The question addressed was at which share of Al replaced by Si the lattice parameter c of Al2Cu2Rh (R3m) attains 30.06 Å, within 0.02 Å. It was answered by PET-MAD-S 1.6 calculations performed with UPET. Calculations can be performed only at the following settings: 0, 7.14, 12.5 and 25 %.

At 7.14 %, a value of 30.36 Å was obtained in the first run.

The first value lies above the target. To establish which way to proceed, a second run was carried out at 25 %. The result was 30.05 Å. This lies within the tolerance, and the search is ended.